Our target is a mean nearest-neighbour distance of 1.5467 Å for C (diamond), within 0.0010 Å, and the setting to vary is the strain along [001] under uniaxial stress. Each run is a PBE calculation in VASP. Any answer has to come from a short list, since runs are available at 0, +1.5, +3 and +4.5 % and nowhere in between.

The opening run is made at +4.5 % and returns 1.5672 Å.

So far the value is too high. Since stretching a crystal usually moves its atoms apart, the next setting to try is +3 %, which gives 1.5602 Å.

Drawing a straight line through the two most recent results puts the target near +0.1 %. We run at 0 %, the closest setting on offer, and get 1.5474 Å.

The result is within the tolerance, so the search finishes after three runs.

The table below lists every calculation described above, in the order in which it was carried out.

| strain (%) | mean nearest-neighbour distance (Å) |
|---|---|
| 4.5 | 1.5672 |
| 3 | 1.5602 |
| 0 | 1.5474 |